## Adjusting biaxial strain in the (0001) plane to obtain a given band gap for CdZnS2 (P3m1)

The question is at which biaxial strain in the (0001) plane the band gap of CdZnS2 (P3m1) reaches 2.56 eV, within 0.01 eV. I answer it with GLLB-SC calculations in GPAW 26.7.0. The crystal structures were relaxed beforehand with PBEsol. The set of settings I can compute is fixed to -2, -1, 0, +1 and +2 %, and no other setting can be checked.

I start at 0 %. The result is 2.68 eV. This is too high. With only one run, I cannot tell which way to go, so I try -1 % next. It gives 2.63 eV. Drawing a straight line through the last two runs puts the target at roughly -2.4 %. I take -2 %, the nearest available, and get 2.56 eV. The result lies within the tolerance. I end the search after three runs.